Using optB88-vdW in CP2K, the biaxial strain in the (001) plane is varied until the volume per atom of PdPtSe4 (P2_1/c) lies within 0.03 Å³ of 23.17 Å³. The available settings were limited to -1, -0.5, 0, +0.5 and +1 %.

A first run is made at 0 % and gives 23.28 Å³. The value so far is too high. Since stretching a crystal usually gives it more volume, the next setting is −0.5 %, which gives 23.11 Å³. None of the settings meets the tolerance. The results for −0.5 % and 0 %, which are neighbours, lie on either side of 23.17 Å³. Closest is −0.5 % with 23.11 Å³, and linear interpolation between the two places the target near −0.32 %.